**Adjusting strain along [0001] under uniaxial stress to reach a target mean nearest-neighbour distance in CoNi4Si10 (R-3m)**

We want the strain along [0001] under uniaxial stress at which CoNi4Si10 (R-3m) has a mean nearest-neighbour distance of 2.338 Å, with a tolerance of 0.001 Å. Each run is a MACE-MPA-0 calculation in MACE. For this question, the set of allowed settings is fixed: -1, 0, +1 and +2 %.

Run 1 is at 0 % and gives 2.335 Å. At this point the result is too low. It is known that stretching a crystal usually moves its atoms apart. Applying this, the next setting is +1 %, and the run gives 2.338 Å. The result meets the target of 2.338 Å within the tolerance. The search stops here.